Looking through films that contain oxygen for a given ionisation energy

Which of 13 films that contain oxygen has an ionisation energy of 7.061 eV, within 0.100 eV? To find out, the ionisation energy is calculated with PBE in CP2K for one candidate at a time. The table below lists the mean nearest-neighbour distance of each candidate, as known from earlier calculations.

```
candidate	crystal structure	film	mean nearest-neighbour distance (Å)
LuYO3(11-20)	P3m1	7.2 Å	2.1484
Bi2SeO2(101)	I4/mmm	11.2 Å	2.3951
PbCO3(001)	Pnma	17.1 Å	1.5542
HfSnO4(001)	P2/c	7.9 Å	2.0567
CaTi2O5(010)	Pmmn	17.6 Å	1.8918
MgO(001)	rock salt	6.3 Å	2.1416
ZnO(10-10)	wurtzite	11.4 Å	1.9471
ZrO2(001)	P4_2/mnm	8.2 Å	2.0187
GeO2(001)	rutile	7.2 Å	1.8555
Y2Te2O(11-20)	P-6m2	8.0 Å	2.6350
HfO2(001)	P2_1/c	5.2 Å	1.9700
Ta2O5(010)	Pmmn	6.5 Å	1.9267
GeSnO4(001)	P2/c	7.6 Å	1.8984
```

Earlier results for films that contain oxygen show that those with a larger mean nearest-neighbour distance mostly have a lower ionisation energy. We use this to guide the choice among the candidates.

1. Starting with CaTi2O5(010), we obtain an ionisation energy of 6.747 eV.
2. This is too low, so the next candidate should have a smaller mean nearest-neighbour distance. We take GeO2(001), with a mean nearest-neighbour distance of 1.8555 Å, and obtain 7.071 eV.

The result agrees with the target within the tolerance, so the search ends with this crystal.